Finding the biaxial strain in the (0001) plane that gives GaInAsP (R3m) the wanted mean nearest-neighbour distance

The goal is a mean nearest-neighbour distance of 2.4535 Å for GaInAsP (R3m), with a tolerance of 0.0010 Å, and the setting we vary is the biaxial strain in the (0001) plane. Each run is a PBE calculation in VASP 6.6.1. Runs exist for -1.5, -0.75, 0, +0.75 and +1.5 %. Those are the only settings we can pick from.

At 0 %, the first calculation comes out at 2.4604 Å. The current value is too high. It is known that stretching a crystal usually moves its atoms apart. Following that, the next setting is −1.5 %, with a result of 2.4468 Å. If we draw a straight line through the last two runs, it reaches the target at about −0.76 %. The nearest setting we can use is −0.75 %, and that gives 2.4536 Å. Since this is within the tolerance of the target value, there is no need for another run.